Which biaxial strain in the (001) plane gives TaRu (P4/mmm) a volume per atom of 15.86 Å³, within 0.03 Å³? Runs with MACE-MPA-0 in MACE are used to find it. Runs are available only at -2, -1, 0, +1 and +2 %.

At +2 %, the first run gives 16.20 Å³.

So far the result is too high. Because stretching a crystal usually gives it more volume, the search moved to 0 %. That run gave 16.03 Å³.

From a straight line through the last two runs, the target lies at about −2.0 %. At −2 %, the nearest setting, the result is 15.70 Å³.

A straight line through the last two runs reaches the target at about −1.0 %. The nearest available setting is −1 %. It gives 15.87 Å³.

The target of 15.86 Å³ is reached within the tolerance. The search ends here after four runs.